## Finding a set density among crystals of space group I-4m2 that contain sulfur

The question is which of 13 crystals of space group I-4m2 that contain sulfur reaches a density of 5.72 g/cm³, within 0.09 g/cm³. Each candidate is calculated in turn, with MACE-MPA-0 in MACE. The mean atomic mass is already known for each candidate:

| candidate | mean atomic mass (u) |
|---|---|
| Zn3Te2S | 81 |
| GeBiSbS4 | 76 |
| ZnCd2SeS2 | 72 |
| Cd3TeS2 | 88 |
| ZnPb2Se2S | 112 |
| LaNbS4 | 60 |
| InGeSbS4 | 62 |
| Cd3Te2S | 104 |
| Mg3Se2S | 44 |
| Cd5TeSe2S2 | 91 |
| HgPb4S5 | 119 |
| Hg3Te2S | 148 |
| HfTiS4 | 59 |

Earlier results for crystals of space group I-4m2 that contain sulfur show a trend. Those with a higher mean atomic mass mostly have a higher density. This guides the choice of candidates.

Start with Cd3Te2S. The run gives 5.25 g/cm³. Below the target. Next candidate: HgPb4S5, with a higher mean atomic mass of 119 u. Result: 5.69 g/cm³. This is the crystal we were looking for. No further candidate is needed.